Adjusting biaxial strain in the (0001) plane in Pd3Sn (P-6m2) until the mean nearest-neighbour distance matches the target

I want to find the biaxial strain in the (0001) plane at which the mean nearest-neighbour distance of Pd3Sn (P-6m2) reaches 2.6751 Å, within 0.0010 Å, using LDA calculations in VASP. My runs have to be done at one of -1.2, 0, +1.2 and +2.4 %.

The first run, at 0 %, gives 2.6846 Å. That is too high, and one run does not tell me which way to go, so I made a second run at +2.4 %. It gives 2.6715 Å. The last two runs, joined by a straight line, point to about +1.7 %. The closest I can take is +1.2 %, which gives 2.6777 Å. Neither +1.2 % nor +2.4 % gets within tolerance of the target, although 2.6751 Å lies between their results and they are adjacent settings. I note +1.2 % as the closest, with 2.6777 Å. A straight line through both results crosses 2.6751 Å at about +1.7 %.